# The biaxial strain in its plane at which TaWTe4 (single layer) reaches a chosen film height

This section determines the biaxial strain in its plane for which TaWTe4 (single layer) attains a film height of 3.81 Å, to within 0.01 Å, using PBE calculations in VASP. For this question, the available settings are -1.5, 0, +1.5 and +3 %. Runs at any setting in between cannot be made.

As a starting point, a run at -1.5 % yields 3.87 Å.

With the first run at an extreme setting and its value too high, all remaining choices lay on one side. Of these, 0 % was taken next. Its result was 3.81 Å.

This result lies close enough to the target, so no further runs are needed.